### Searching crystals that contain nickel for a target density of states near the Fermi level

We seek, among 10 crystals that contain nickel, a crystal whose density of states near the Fermi level equals 0.455 states/eV per atom to within 0.040 states/eV per atom. Each candidate is computed in turn with rev-vdW-DF2 in CP2K.

The table below lists the mean nearest-neighbour distance of each candidate, known from earlier calculations.

\begin{tabular}{lrr}
\hline
candidate & structure & mean nearest-neighbour distance (Å) \\
\hline
La2CoNi & R3m & 2.66 \\
Ni2SiGe & Pmc2\_1 & 2.31 \\
NiRu3 & Pmm2 & 2.59 \\
CoNiPt2Si4 & Pm & 2.33 \\
NiPdGe2 & P2\_1/m & 2.42 \\
NiPtSi2 & P4mm & 2.37 \\
NiSb2 & Pnnm & 2.58 \\
Ni2SiGe & Heusler & 2.53 \\
NiRu3 & Pmmm & 2.57 \\
NiCuRu & Imm2 & 2.56 \\
\hline
\end{tabular}

For crystals that contain nickel, earlier results show that a larger mean nearest-neighbour distance mostly goes with a higher density of states near the Fermi level. This trend guides the choice of the next candidate.

Starting with La2CoNi yields 1.102 states/eV per atom. A smaller mean nearest-neighbour distance is needed, and Ni2SiGe (Heusler) (2.53 Å) is calculated next, returning 0.448 states/eV per atom. The result matches the target of 0.455 states/eV per atom, so this crystal is the one sought.